# Finding the biaxial strain in the (0001) plane that gives SiGeO4 (P321) a target band gap

This entry searches for the biaxial strain in the (0001) plane at which SiGeO4 (P321) has a band gap of 4.047 eV, within 0.008 eV. All runs use PBE+D3 in SIESTA. Relaxation of the structures was done earlier, with r2SCAN. Runs are available only at -2, -1, 0, +1 and +2 %.

Run 1 at +1 % gives 3.936 eV.
This is below the target. To find the direction, a second run is made at 0 %. It gives 3.976 eV.
A linear estimate from the last two runs puts the target at about -1.8 %. The next run is at -2 %, the nearest setting. Result: 4.047 eV.
This is within the tolerance. The search ends.